## Finding the biaxial strain in the (0001) plane that gives NiPd (R-3m) the wanted strain normal to the plane

This search concerns NiPd (R-3m). We want the biaxial strain in the (0001) plane at which its strain normal to the plane is 0.61 %, within 0.10 %. All runs use PBE in the unnamed code. Pick the setting from this list: -1.5, -0.75, +0.75 and +1.5 %. Other values cannot be run.

The first run is at -1.5 %. It gives 1.13 %. So far the result is too high. We use a known fact here: a crystal that is stretched in a plane usually gets thinner across it. This points to +0.75 %, which gives -0.55 %. A straight line through the last two runs reaches the target at about -0.80 %. The nearest available setting is -0.75 %. It gives 0.56 %. This is within the tolerance, so the search ends.